# Ta2O5 (C2/c): adjusting biaxial strain in the (001) plane to reach a chosen maximum zone-centre phonon frequency without LO shift

This search fixes the biaxial strain in the (001) plane for which Ta2O5 (C2/c) reaches a maximum zone-centre phonon frequency without LO shift of 967.6 cm⁻¹, give or take 0.4 cm⁻¹. Calculations: r2SCAN, the unnamed code. We can run the calculations only at -1.5, -1, -0.5 and 0 %.

The run at 0 % gives 958.6 cm⁻¹. The value from the first run, at an end of the range, is too low. The search therefore continues on the remaining side with -0.5 %, and the result is 961.5 cm⁻¹.

We fit a straight line to the last two runs, which hits the target near -1.55 %. The run at -1.5 %, closest to that, gives 967.3 cm⁻¹. This meets the target of 967.6 cm⁻¹, so no further runs are needed.